## Finding a crystal with the wanted minimum direct gap among crystals of two elements

This page records a search among 12 crystals of two elements for a minimum direct gap of 1.276 eV (tolerance 0.100 eV). Calculations were done one by one with r2SCAN in GPAW. The crystal structures were relaxed with PBE+D3(BJ) before these calculations.

Known mean atomic mass of the candidates:

| candidate | structure | mean atomic mass (u) |
|---|---|---|
| WS2 | P6_3/mmc | 82.65 |
| BaI2 | Pnma | 130.38 |
| ZrO2 | CdI2 type | 41.07 |
| ZrS2 | CdI2 type | 51.78 |
| WO2 | R3m | 71.95 |
| GeS2 | CdI2 type | 45.58 |
| CdCl2 | R-3m | 61.10 |
| MoSe2 | P6_3/mmc | 84.63 |
| SnSe2 | CdI2 type | 92.22 |
| ZrSe2 | CdI2 type | 83.06 |
| GeS2 | Fdd2 | 45.58 |
| HgTe | P3_221 | 164.09 |

In earlier results for crystals of two elements, the minimum direct gap is mostly smaller when the mean atomic mass is higher. This trend guides the choice.

For MoSe2, the first one I calculated, the minimum direct gap is 1.549 eV. Too high. I moved to SnSe2, whose mean atomic mass is higher at 92.22 u, and got 1.212 eV. That is close enough to 1.276 eV, so the search ends with this crystal.